Using MACE with MACE-MPA-0, I determine which of 9 crystals that contain silicon has a transverse speed of sound of 2.82 km/s, to within 0.06 km/s, by calculating one candidate after another. For every candidate I already have the mean atomic mass:

| candidate | structure | mean atomic mass (u) |
|---|---|---|
| Si2GeSn | P-4m2 | 62 |
| AgSiBO4 | I-4 | 30 |
| ZrTaIr2Si2 | Pmn2_1 | 119 |
| LuInSi2O7 | C2 | 42 |
| Ta2MoSi6 | I4/mmm | 70 |
| NiPt2RuSi4 | Pm | 83 |
| Si6SnC | R3m | 37 |
| SiGe4Sn | P2_1 | 73 |
| Si7C5 | P3m1 | 21 |

I guide the choice by a trend seen in earlier results for crystals that contain silicon: those with a higher mean atomic mass mostly have a lower transverse speed of sound.

Run 1: Si7C5, with a transverse speed of sound of 5.54 km/s.

Since the result exceeds the target, I choose NiPt2RuSi4, with a higher mean atomic mass of 83 u. It yields 2.83 km/s.

That matches the target of 2.82 km/s within the tolerance, and I stop after two runs.